To find the pressure that gives ScInN2 (P4/mmm) a density of 6.7 g/cm³ (within 0.1 g/cm³), I ran UPET 0.3.1 with PET-OMat-S at several settings. The calculations can only be done at 0, 3, 6 and 12 GPa, so those are the values to pick from.

I began with a run at 0 GPa. It came out at 6.3 g/cm³. The value is too low. From physics, pressure raises the density. So the next run uses 3 GPa. The result is 6.4 g/cm³.

A linear estimate from the last two runs puts the target near 12.0 GPa. I used 12 GPa, the closest setting available. The result was 6.7 g/cm³. This lies within the tolerance of the target. The search took three runs.